# Matching a desired shear modulus within crystals that contain aluminium

This search goes through 13 crystals that contain aluminium to find a shear modulus of 17.40 GPa within 2.00 GPa. The calculations use MACE-MPA-0 in MACE, one candidate at a time.

Earlier calculations provide the formation energy for every candidate. The following table collects these values.

| candidate | structure | formation energy (eV/atom) |
|---|---|---|
| Al4CoNiPt2 | Pm | -0.7617 |
| Al2In5Sb7 | R3m | -0.1187 |
| Al3GaPt2 | Pn-3m | -0.8228 |
| Al4CoPtRh2 | P4/mmm | -0.9232 |
| Al2GaSb2As | Imm2 | -0.2300 |
| ScAlAsN | P3m1 | -1.0358 |
| AlGa4In3Sb8 | Cm | -0.1393 |
| Al8Sb4AsP3 | R3m | -0.3132 |
| Al3InSb3As | R3m | -0.1948 |
| ScAl2InO6 | Cm | -2.7835 |
| AlInAsP | Pmm2 | -0.3832 |
| LaAl3O6 | R3 | -3.1682 |
| Al5CoNi4 | Cmmm | -0.6454 |

We rely on a trend found in earlier results for crystals that contain aluminium. A higher formation energy there mostly comes with a lower shear modulus. This trend informs which candidate to try.

The search starts with ScAl2InO6, which gives 56.95 GPa. The result is above the target. A higher formation energy is chosen next: ScAlAsN, with -1.0358 eV/atom, which gives 17.75 GPa. This crystal meets the target within the tolerance. The search is complete.